PET-OMAD-S calculations in UPET are used to find the pressure at which the lattice parameter c of Re (hcp) equals 4.417 Å to within 0.002 Å. Runs are available at 0, 2, 4, 6 and 8 GPa and at no other settings.

The search opens with a run at 0 GPa, which gives 4.442 Å.

The value obtained so far is too high. Since pressure usually shortens the lattice parameters, the next run uses 4 GPa, which gives 4.424 Å.

Fitting a straight line through the last two runs, we expect the target near 5.6 GPa. The closest setting available is 6 GPa, and there the result is 4.416 Å.

The result is close enough to the target of 4.417 Å, and no further runs are needed.